# Identifying a crystal of specified band gap among crystals of four elements

This search examines 11 crystals of four elements for a band gap of 2.69 eV, with a tolerance of 0.10 eV. Each candidate is calculated individually with PW91, using SIESTA. The calculations were performed on structures that had been relaxed with PBE beforehand. For all candidates, the mean atomic mass is available in advance, as shown below.

| candidate | mean atomic mass (u) |
|---|---|
| NaLiNb2O6 (R3) | 31 |
| Al3InAs2P2 (Pm) | 51 |
| FeCoNiPd (Pmmm) | 70 |
| Zr2HfNbO8 (Amm2) | 48 |
| SrAlCdSi2 (P3m1) | 57 |
| ScTaPb2O6 (P4/mmm) | 74 |
| Y2ZrHfO7 (Imma) | 51 |
| Al5Ga2BN8 (P3m1) | 25 |
| SrHfAl2O6 (Imm2) | 42 |
| SrLi4Se2Br2 (P4/mmm) | 48 |
| ScPb2BiO6 (P4/mmm) | 76 |

In earlier results for crystals of four elements, the crystals with a higher mean atomic mass mostly have a smaller band gap. The search makes use of this.

1. The first candidate is NaLiNb2O6, with a calculated band gap of 3.13 eV.
2. Since the result is too high, the search moves to a higher mean atomic mass. The candidate SrHfAl2O6, whose mean atomic mass is 42 u, gives 4.05 eV.
3. For SrHfAl2O6 the result departs from the target rather than approaching it. The mean atomic mass therefore cannot be the sole guide, and further candidates are examined. As the result exceeds the target, the next candidate should have a higher mean atomic mass. SrAlCdSi2, at 57 u, is chosen and yields 0.00 eV.
4. Since the result is too low, the search moves to a lower mean atomic mass. The candidate SrLi4Se2Br2, whose mean atomic mass is 48 u, gives 2.73 eV.

It is thus the crystal that was sought, and the search ends here.